We want the biaxial strain in the (001) plane at which InAlN2 (I-42d) has a minimum direct gap of 1.35 eV, within 0.01 eV. To find it, runs are made with WC in GPAW. The geometries were not relaxed with the method used here but beforehand with PBEsol. Only the settings 0, +1.2, +2.4 and +3.6 % are available for calculation.

We begin at +3.6 %, which gives 1.17 eV.

With the first run already at an end of the range and its value too low, there was just one direction left to go. Moving that way to +1.2 % gave 1.35 eV. This is within the tolerance of the target, and the search is complete.